I search 13 films that contain chlorine for an electron affinity of 3.84 eV, allowing 0.10 eV. One candidate at a time, I compute the electron affinity with PBE in CP2K 2026.2.

I start from the band gaps found in earlier calculations, listed here for each candidate.

```
candidate	crystal structure	film	band gap (eV)
K2BrCl(11-20)	R-3m	6.9 Å	3.71
NaLiCl2O8(010)	Amm2	6.8 Å	5.39
Cs2PbCl6(110)	Fm-3m	15.3 Å	1.22
LaCl3(0001)	P6_3/m	4.4 Å	5.10
LuTiClO3(100)	C2/m	14.3 Å	1.27
Cd3Cl2F4(111)	–	10 Å, Cl at the surface	2.85
Ca2ClF3(010)	–	8 Å, Cl at the surface	3.35
Cs2BrCl(10-10)	R-3m	7.4 Å	3.60
Sr2ICl3(010)	–	13 Å, I at the surface	3.73
CuCl(110)	zinc blende	5.7 Å	1.52
Cd2AsCl(11-20)	P3m1	6.7 Å	1.04
Cd4BiPCl2(11-20)	–	9 Å, Bi at the surface	0.55
Mg2PCl(11-20)	P3m1	9.9 Å	1.46
```

In earlier results for films that contain chlorine, the electron affinity is mostly smaller when the band gap is larger. This tells me which candidate to try.

The first candidate is Cd2AsCl(11-20). Its electron affinity is 4.22 eV. The result is above the target. Next I try Mg2PCl(11-20), whose band gap is larger (1.46 eV), and obtain 3.94 eV. That matches the target of 3.84 eV within the tolerance, so I stop here.